The question was which of 12 crystals that contain nitrogen had a band gap of 4.1 eV, within 0.2 eV. The band gap was calculated for one candidate at a time with LDA in GPAW. Structural relaxation had been done beforehand with rVV10.

The following table gives the known mean atomic mass of each candidate.

| candidate | mean atomic mass (u) |
|---|---|
| InB2PN2 (Cm) | 33 |
| Fe2P2Br3N3 (Cm) | 46 |
| AlN (wurtzite) | 20 |
| AlN (WC type) | 20 |
| BN (P-6m2) | 12 |
| GaN (P6_3/mmc) | 42 |
| AlN (zinc blende) | 20 |
| Ga2PN (P-6m2) | 46 |
| B2PN (P-6m2) | 17 |
| Ga2B2AsN3 (Pmm2) | 35 |
| Al2B2AsN3 (Pmm2) | 24 |
| AlB2N3 (R32) | 15 |

For crystals that contain nitrogen, earlier results indicated that the band gap was mostly smaller where the mean atomic mass was higher. This rule guided the search.

1. The search began with GaN, which gave 1.2 eV.
2. A candidate with a lower mean atomic mass was needed because the result was too low. AlN (wurtzite), with 20 u, gave 4.0 eV.

The crystal therefore met the requirement, and the search stopped here.